Which of 9 crystals of four elements has an effective electron mass of 0.53 mₑ, within 0.02 mₑ? We calculate the effective electron mass with PBEsol in VASP, one candidate at a time. For each candidate, the band gap is already known from previous calculations. The table collects these values.

| candidate | band gap (eV) |
|---|---|
| BaZr2SnO6 (Amm2) | 3.1 |
| K5BaSrSb3 (I-4m2) | 0.5 |
| Sc2AlGa3N6 (P31m) | 2.4 |
| Mg3ZnSn2O8 (R-3m) | 1.2 |
| Mg2TiSnO6 (Pmm2) | 2.3 |
| Al2GaIn4As7 (C2) | 0.3 |
| Zr2HfSiO8 (P-4m2) | 1.8 |
| BaAl2B2O7 (R32) | 4.7 |
| Mg3CdSe2S2 (Pm) | 2.0 |

Earlier results for crystals of four elements show that those with a larger band gap mostly have a larger effective electron mass. This guides the choice of candidates. We take Sc2AlGa3N6 first and obtain an effective electron mass of 0.23 mₑ. Too low a value calls for a larger band gap. With 4.7 eV, BaAl2B2O7 fits, and its calculation yields 0.54 mₑ. The result meets the target of 0.53 mₑ, so this crystal is the one sought.